For Mg2AgAu (Heusler), which biaxial strain in the (111) plane gives an in-plane stress of -5.68 GPa within 0.50 GPa? Calculations with PET-OMAD-S in UPET answer this. The calculations cover -3, -1.5, +1.5 and +3 %. No other settings are available.

We begin at +1.5 % and get 2.36 GPa. The value so far is too high. Since more stretching needs more tensile stress, the next setting is -3 %. It gives -5.67 GPa. That meets the target of -5.68 GPa within the tolerance. No further runs are needed.